Determination of the strain along [11-20] under uniaxial stress that sets the volume per atom of AlGa6As4P3 (R3m)

To find the strain along [11-20] under uniaxial stress giving AlGa6As4P3 (R3m) a volume per atom of 22.08 Å³ (tolerance 0.04 Å³), a series of PET-OMat-S calculations was run in UPET 0.3.1. Permitted settings for the runs: -3, -1.5, 0, +1.5 and +3 %.

At -1.5 %, the calculated value is 22.29 Å³. Stretching a crystal usually gives it more volume, and the value so far is too high. The next run accordingly uses -3 % and yields 22.09 Å³. This is within the tolerance, and the search ends.